This search goes through 10 crystals that contain platinum looking for a minimum optical phonon frequency of 138.91 cm⁻¹ within 4.00 cm⁻¹. The minimum optical phonon frequency of each candidate comes from a separate AM05 calculation in VASP.

The table below lists the mean nearest-neighbour distance of each candidate, taken from earlier calculations.

```
candidate              mean nearest-neighbour distance (Å)
MnPtSb (half-Heusler)                               2.6559
TiAlCuPt (F-43m)                                    2.6342
Co3Pt (Cu3Au type)                                  2.5445
Ti2Pt2SiGe (P-4m2)                                  2.5357
Rb2PtC2 (P-3m1)                                     2.1728
PtMo (Pmma)                                         2.7108
Ga2NiPt (P4/mmm)                                    2.5484
PtAs (NiAs type)                                    2.6088
ScPtSb (half-Heusler)                               2.7313
MgPtSb (half-Heusler)                               2.7153
```

For crystals that contain platinum, earlier calculations suggest that mean nearest-neighbour distance and minimum optical phonon frequency tend to rise together. The choice of the next candidate follows this trend.

The first candidate is Ti2Pt2SiGe, and its minimum optical phonon frequency comes out at 113.20 cm⁻¹. Below target. Going to a larger mean nearest-neighbour distance, we calculate TiAlCuPt (2.6342 Å) and get 100.01 cm⁻¹. The result for TiAlCuPt moved away from the target, against the rule of thumb, so mean nearest-neighbour distance is clearly not the only thing that matters. We need to go up, so we try ScPtSb, whose mean nearest-neighbour distance of 2.7313 Å is larger. The calculation gives 157.75 cm⁻¹. From the last two results, a linear estimate gives a mean nearest-neighbour distance of about 2.6996 Å. PtMo, at 2.7108 Å, is the closest remaining candidate, and the calculation gives 98.80 cm⁻¹. The result is below the target. Next is MgPtSb, whose mean nearest-neighbour distance is larger at 2.7153 Å, and it comes out at 137.03 cm⁻¹. The result lies within the tolerance, which makes this crystal the answer.